Question: at which biaxial strain in the (010) plane does the maximum atomic spin moment of Fe3Se4 (C2/m) reach 1.194 μB, within 0.030 μB? Calculations with PBEsol in GPAW answer it. Runs are possible only at -1.6, -0.8, 0, +0.8 and +1.6 %.

First run at 0 %: 1.357 μB. The result is too high. To find the direction, a second run is made at +0.8 %, which gives 1.590 μB. From the last two runs, a straight line points to about -0.56 %. Running at the nearest setting, -0.8 %, gives 1.190 μB. That is close enough to the target of 1.194 μB, and the search stops after three runs.

In order of execution, the runs described above were:

| strain (%) | max. spin moment of an atom (μB) |
|---|---|
| 0 | 1.357 |
| 0.8 | 1.590 |
| -0.8 | 1.190 |